### Mean nearest-neighbour distance of GaIn3AsN3 (P3m1) as a function of thickness of a film with (11-20) faces

Which thickness of a film with (11-20) faces brings the mean nearest-neighbour distance of GaIn3AsN3 (P3m1) to 2.1361 Å, within 0.0009 Å? PET-OMat-S calculations in UPET 0.3.1 are made at several settings to find out. The available settings are limited to 3.6, 5.4, 7.1 and 8.9 Å.

At 3.6 Å, the first result is 2.0693 Å. With the extreme setting, the first result was too low. The search therefore continued on the one remaining side with 7.1 Å, which gave 2.1366 Å. This meets the target of 2.1361 Å within the tolerance, and the search stops after two runs.